Search over biaxial strain in the (010) plane for SiGe (Pmma). Target maximum zone-centre phonon frequency without LO shift: 523.6 cm⁻¹ within 2.0 cm⁻¹. Each run is an rSCAN calculation in GPAW 26.7.0. The available settings are -3, -2, -1 and 0 %. No others can be run.

The search starts at 0 %, which gives 486.9 cm⁻¹. Run one was at an extreme setting. The value was below the target. Only one direction is left to search. -2 % was tried next. Result: 512.9 cm⁻¹. A straight line through the last two runs reaches the target at about -2.8 %. The nearest available setting is -3 %. It gives 524.1 cm⁻¹. The value is within the tolerance. The target was 523.6 cm⁻¹. Runs made: three runs.